The question is simple: for which biaxial strain in the (0001) plane does the minimum direct gap of ZrSiC2 (P6_3mc) come to 0.96 eV, within a margin of 0.01 eV? Calculations with PBE in VASP 6.6.1 supply the answer. The calculations can only be run at a fixed set of settings, however: -0.75, 0, +0.75 and +1.5 %.

At +1.5 %, the starting point, the result is 0.99 eV.

The search began at an extreme setting, and the result came out too high. That leaves settings on one side only. Trying +0.75 % next gives 0.96 eV. The result is within the tolerance, so the search finishes after two runs.